Using r2SCAN in VASP, we look for the biaxial strain in the (0001) plane that brings the volume per atom of RbBrO3 (R3m) to 17.79 Å³, within 0.02 Å³. We restrict the search to -1, -0.5, 0, +0.5 and +1 %, since these are the only settings at which a run is possible.

At +1 %, our first run yields 18.05 Å³.

The value so far is too high. Since stretching a crystal usually gives it more volume, we move to 0 %, which gives 17.88 Å³.

The last two runs, joined by a straight line, put the target at about −0.53 %. We take −0.5 % as the nearest setting and find 17.78 Å³.

This result meets the target within the tolerance, and the search ends.